The task is to find, among 11 sheets that contain indium, one with an ionisation energy within 0.040 eV of 5.978 eV. Each candidate requires a separate HSE06@PBE calculation in GPAW. Before the calculations reported here, each structure was relaxed using r2SCAN+D3(BJ).

Earlier calculations give the following values of band gap for the candidates.

```
candidate,form,band gap (eV)
GaIn2Se3,2 layers,1.876
InBr3,2 layers,3.934
Ga3InSe4,2 layers,2.060
Ga5InTe6,2 layers,1.872
InTe,2 layers,1.573
InS,3 layers,1.962
Ga2In4TeSe5,2 layers,1.563
Ga3In3Se4S2,single layer,2.419
GaIn3Te4,single layer,2.006
In2Se3,2 layers,1.519
InSe,4 layers,1.929
```

Earlier results for sheets that contain indium show that those with a larger band gap mostly have a higher ionisation energy. This guides the choice of the next candidate.

Ga2In4TeSe5 is calculated first. Its ionisation energy is 5.841 eV.

The value is below the target, which calls for a larger band gap. InTe, at 1.573 eV, gives 5.360 eV.

The result for InTe does not follow the rule of thumb and moves away from the target. The band gap alone does not govern the outcome. The search continues. Since the value lies below the target, Ga3InSe4 is chosen for its larger band gap of 2.060 eV. It yields 5.973 eV.

With this result the crystal matches the target of 5.978 eV within the tolerance, and the search stops.